### A search among films with (11-20) faces for a prescribed surface energy

Using Quantum ESPRESSO at the PBE level, we calculate the surface energy of 11 films with (11-20) faces one at a time until a value of 1.162 J/m², within 0.070 J/m², is found.

The table below gives the mean nearest-neighbour distance of each candidate, taken from previous calculations.

| candidate | crystal structure | film | mean nearest-neighbour distance (Å) |
|---|---|---|---|
| Na3Li3Bi2(11-20) | P-6m2 | 5.2 Å | 2.9254 |
| SrHfCO(11-20) | R3m | 6.9 Å | 2.1981 |
| PdPtSbI(11-20) | P3m1 | 8.5 Å | 2.6987 |
| BN(11-20) | wurtzite | 3.8 Å | 1.4614 |
| LaCuAg(11-20) | P-6m2 | 4.6 Å | 2.8302 |
| GaInSb2(11-20) | R3m | 6.8 Å | 2.7342 |
| Al2O3(11-20) | R3m | 10.6 Å | 1.8211 |
| Mg3ZnO4(11-20) | R-3m | 4.5 Å | 2.0535 |
| SnPb4Se3S2(11-20) | R-3m | 6.5 Å | 2.7694 |
| Li2F(11-20) | CdI2 type | 5.8 Å | 1.8645 |
| AlWN2(11-20) | P3m1 | 6.0 Å | 1.8834 |

In the case of films with (11-20) faces, earlier work shows that a larger mean nearest-neighbour distance is largely associated with a lower surface energy, and the search is steered accordingly.

For the first candidate, PdPtSbI(11-20), the calculated surface energy is 0.342 J/m². The result is below the target, so SrHfCO(11-20), with a smaller mean nearest-neighbour distance of 2.1981 Å, is calculated next and gives 1.179 J/m². The result agrees with 1.162 J/m² within the tolerance, so this crystal is the one sought.